The task is to find a crystal with a substitution energy of 3.607 eV, within 0.060 eV, among 11 gallium-doped crystals. The substitution energy of each candidate is computed separately with PBEsol in VASP 6.6.1. From earlier calculations, the candidates have the following distance to the site's neighbours:

```
candidate   crystal structure                                                                defect  mean distance to neighbours (Å)
ZnCd3Se2S2               P3m1                                            Ga-doped, cell of 32 atoms                            2.534
Al2In3As4P                R3m                                            Ga-doped, cell of 30 atoms                            2.498
Ti4AlSbC2               P-6m2                                            Ga-doped, cell of 32 atoms                            2.985
AlCdAsSe                  R3m                                            Ga-doped, cell of 28 atoms                            2.475
SnC                      P3m1                                            Ga-doped, cell of 30 atoms                            2.068
ZnS                    P6_3mc  Ga-doped, +1.6% biaxial strain in the (0001) plane, cell of 32 atoms                            2.427
Ti3Sn                P6_3/mmc                                            Ga-doped, cell of 24 atoms                            2.842
Pb5Se4S                  R-3m                                            Ga-doped, cell of 30 atoms                            2.849
Sr2MnO4                I4/mmm                                            Ga-doped, cell of 28 atoms                            1.965
ZrSiC2                    R3m                                            Ga-doped, cell of 28 atoms                            2.133
Ti3Si3N8                  P-6                                            Ga-doped, cell of 28 atoms                            1.904
```

Earlier results for gallium-doped crystals show that those with a larger distance to the site's neighbours mostly have a lower substitution energy. This guides the choice of the next candidate.

The first candidate is Ga-doped Pb5Se4S. Its substitution energy comes out as 0.868 eV. This is too low, so a crystal with a smaller distance to the site's neighbours is tried next: Ga-doped Ti3Si3N8, whose distance to the site's neighbours is 1.904 Å. It gives 3.596 eV. The condition is satisfied, and the search is complete after two runs.